Which of 8 films with (110) faces that contain phosphorus has an ionisation energy of 5.527 eV, within 0.050 eV? We calculate the ionisation energy for one candidate at a time with HSE06@PBE in GPAW. All crystal structures had been relaxed with LDA before these calculations.

The band gap of every candidate is known from earlier calculations. The table lists them.

```
candidate      crystal structure                     film  band gap (eV)
BP(110)                        –    8 Å, P at the surface          1.290
Si6PN5O3(110)                  –   14 Å, P at the surface          2.922
ZnSnP2(110)                I-42d                    7.9 Å          1.285
In3AsP2(110)                   –  12 Å, As at the surface          1.645
GaPO4(110)                C222_1                   14.5 Å          6.215
InP(110)                       –   12 Å, P at the surface          1.787
B5As2P3(110)                   –   8 Å, As at the surface          1.203
In3SbP2(110)                   –  12 Å, Sb at the surface          0.910
```

Among films with (110) faces that contain phosphorus, those with a larger band gap mostly have a higher ionisation energy, according to earlier results. The search follows this. Starting with GaPO4(110), we obtain 9.849 eV. This lies above the target. We move to a smaller band gap and pick In3AsP2(110) (1.645 eV). It gives 5.294 eV. A linear estimate from the last two points gives a band gap of about 1.879 eV. Of those left, InP(110) comes nearest, with 1.787 eV. It gives 5.559 eV. The target was 5.527 eV, and this crystal meets it. We stop after three runs.